# Adjustment of pressure to set the volume per atom of TaB2 (P6/mmm)

Problem: find the pressure at which the volume per atom of TaB2 (P6/mmm) reaches 8.924 Å³ within 0.010 Å³. The volume per atom is calculated with PET-OMAD-S in UPET. Only the settings 0, 2, 4 and 8 GPa can be computed.

The search begins at 0 GPa, where the value obtained is 9.035 Å³. Present result: too high. Relevant relation: pressure lowers the volume per atom. Next setting: 4 GPa. Result at 4 GPa: 8.898 Å³.

Since the target is bracketed by the runs at 0 GPa and 4 GPa, an intermediate setting, 2 GPa, is tried next. It gives 8.965 Å³. The target 8.924 Å³ is bracketed by the results for the adjacent settings 2 GPa and 4 GPa, and neither result is within the tolerance. Of the two, 4 GPa comes closer, at 8.898 Å³. Interpolating linearly, the target would be reached near 3.2 GPa.